**Finding a wanted transverse speed of sound within crystals of space group P3m1**

This search looked for a transverse speed of sound of 3.33 km/s, within 0.10 km/s, among 13 crystals of space group P3m1. The transverse speed of sound was computed candidate by candidate with PET-OMAD-S in UPET 0.3.1.

Values of mean nearest-neighbour distance for all candidates were available from earlier calculations and are tabulated below.

```
candidate	mean nearest-neighbour distance (Å)
HfTi2TaN4	2.148
Al3GaPN3	1.963
Ta2NbCN2	2.208
Al3AsPN	2.158
AlGaIn4Sb6	2.747
Zn3HgSe4	2.463
Zn3Be3Se5S	2.279
Al2SbAs	2.520
GaBPN	1.772
In3Sb2As	2.728
Al4SbAs3	2.486
ZrNb2CN2	2.208
ZnHg3Se4	2.573
```

Earlier data on crystals of space group P3m1 linked a larger mean nearest-neighbour distance with a lower transverse speed of sound in most cases. This relation, limited to crystals of space group P3m1, directed the search.

The first calculation, for Al3GaPN3, returned 4.45 km/s. The result lay above the target. The next candidate, Zn3Be3Se5S, had a larger mean nearest-neighbour distance (2.279 Å) and gave 2.83 km/s. A straight line through the last two results put the target at a mean nearest-neighbour distance of about 2.181 Å. Of the remaining candidates, Al3AsPN came nearest (2.158 Å) and gave 3.39 km/s. It matched 3.33 km/s within the tolerance, which identified it as the crystal looked for. The search took three runs.